We want to find the pressure at which KNaNiF4 (I4mm) has a mean nearest-neighbour distance of 2.0846 Å, give or take 0.0040 Å. To find it, we run PBE calculations in VASP. The available settings are limited to 0, 2.5, 5 and 7.5 GPa.

We start at 0 GPa and get 2.1374 Å. Our current value is too high, and pressure usually brings the atoms closer together. The search therefore moves to 5 GPa, which gives 2.0825 Å. The result is close enough to the target, so we are done after two runs.